## Search over biaxial strain in the (001) plane for the mean nearest-neighbour distance of HfNbC2 (P4/mmm)

Goal: find the biaxial strain in the (001) plane at which the mean nearest-neighbour distance of HfNbC2 (P4/mmm) reaches 2.235 Å, within 0.002 Å. Calculations with PBEsol in the unnamed code. Only 0, +1.5, +3 and +4.5 % are open for calculation.

At 0 % the result is 2.258 Å. Starting at an end of the range gave a value that was too high. That leaves settings on one side only. The next run uses +1.5 % and gives 2.246 Å. A straight line through the last two runs reaches the target near +2.9 %. Nearest available setting +3 % gives 2.234 Å. This is within tolerance of the target, so the search ends.